The question here is which biaxial strain in its plane brings the film height of BiSbSe3 (single layer) to 7.110 Å, within 0.010 Å. We answer it with PBE calculations in VASP. Results can be obtained for -2, -1, 0, +1 and +2 % and nothing in between.

To begin with, a run at +2 % gives 6.833 Å. The opening run sat at one end of the range of settings, and its value was too low. With only one direction left to explore, we move to 0 %, which produces 6.974 Å. A linear estimate from the last two runs points to about −1.9 %. The nearest setting we can use is −2 %, and it gives 7.114 Å. That is close enough, and the search ends.